Among 16 crystals of four elements, which one has an electronic permittivity of 7.03, to within 0.20? Each candidate is calculated in turn with PBEsol, using VASP 6.6.1. The following table gives the band gap for each candidate, as found in earlier calculations.

```json
[
  {"candidate": "Sc2Al3InN6", "structure": "P-3m1", "band gap (eV)": 1.123},
  {"candidate": "Mg2AlAgTe4", "structure": "I-42m", "band gap (eV)": 1.659},
  {"candidate": "La2AlGaO6", "structure": "P4/mmm", "band gap (eV)": 3.362},
  {"candidate": "Be2AlCuS4", "structure": "I-42m", "band gap (eV)": 2.215},
  {"candidate": "Ba2H3NO6", "structure": "P-62m", "band gap (eV)": 2.558},
  {"candidate": "Mg3CdSeS3", "structure": "Pmm2", "band gap (eV)": 1.968},
  {"candidate": "NaLi3Al4O8", "structure": "C2", "band gap (eV)": 4.280},
  {"candidate": "GaBAsN", "structure": "Cm", "band gap (eV)": 0.956},
  {"candidate": "Be4CdSe4S", "structure": "Imm2", "band gap (eV)": 2.216},
  {"candidate": "Lu2ScAlO6", "structure": "C2/m", "band gap (eV)": 3.813},
  {"candidate": "KNaSb2O6", "structure": "R3", "band gap (eV)": 2.714},
  {"candidate": "Mg2ZnC3N6", "structure": "C2/m", "band gap (eV)": 2.856},
  {"candidate": "BaSrZr2O6", "structure": "P4/mmm", "band gap (eV)": 3.194},
  {"candidate": "LuNbSi2O8", "structure": "I-4m2", "band gap (eV)": 2.842},
  {"candidate": "K2LaAgCl6", "structure": "Fm-3m", "band gap (eV)": 3.103},
  {"candidate": "YScNb2O8", "structure": "P2", "band gap (eV)": 3.358}
]
```

Earlier results for crystals of four elements show that those with a larger band gap mostly have a lower electronic permittivity, and we use this to guide the choice.

Our first candidate, Be4CdSe4S, gives 6.32. Since the value is too low, we try Mg3CdSeS3, whose band gap is smaller at 1.968 eV. The result is 4.77. The rule of thumb fails here: Mg3CdSeS3 lies further from the target than before. The band gap is not all that counts, and the search continues. Since the value is too low, we try GaBAsN, whose band gap is smaller at 0.956 eV. The result is 10.38. The last two results, joined by a straight line, point to a band gap near 1.560 eV. We therefore try Mg2AlAgTe4 (1.659 eV), the nearest remaining candidate, and obtain 7.02. As this falls within the tolerance, the search ends with this crystal, after four runs in total.